The goal is a crystal with a density of 5.175 g/cm³, within 0.020 g/cm³. The candidates are 10 crystals of space group Cm that contain antimony. We compute them one after another with SevenNet-l3i5 in SevenNet 0.13.0. The following table gives the known mean atomic mass for all candidates.

| candidate | mean atomic mass (u) |
|---|---|
| AlGa2InSb3As | 90 |
| Ga4SbAs3 | 78 |
| Al6Sb3As2P | 59 |
| AlGa2InSb2AsP | 79 |
| AlIn4Sb5 | 110 |
| AlGa2InSbAs3 | 78 |
| GaIn4Sb5 | 114 |
| AlGa4SbAs4 | 73 |
| Ga4Sb2AsP | 79 |
| Ga5InSb3As3 | 88 |

Previous results on crystals of space group Cm that contain antimony indicate that the density is mostly higher where the mean atomic mass is higher. The search relies on this trend.

1. We start with AlGa2InSb2AsP, which gives 4.823 g/cm³.
2. The result undershoots. A higher mean atomic mass should help, so we take AlGa2InSb3As (90 u). It returns 5.028 g/cm³.
3. This falls short of the target. The next candidate has a higher mean atomic mass. We choose AlIn4Sb5, with 110 u, which yields 5.166 g/cm³.

The search is complete after three runs, as this crystal meets the target within the tolerance.